## On the share of La replaced by Y required for a prescribed lattice parameter a of La2Zr2O7 (Fd-3m)

For La2Zr2O7 (Fd-3m), the share of La replaced by Y is sought that yields a lattice parameter a of 10.8303 Å, with a tolerance of 0.0100 Å. Answers are obtained from SevenNet-0+D3(BJ) calculations carried out with SevenNet 0.13.0. In the present work, only the settings 0, 25, 50, 75 and 100 % were accessible to calculation.

An initial calculation at 50 % yields 10.6898 Å. The first value is below the target, and a single point cannot show the trend. A run at 0 % therefore follows, giving 10.8264 Å. The result agrees with the target of 10.8303 Å within the tolerance, which concludes the search.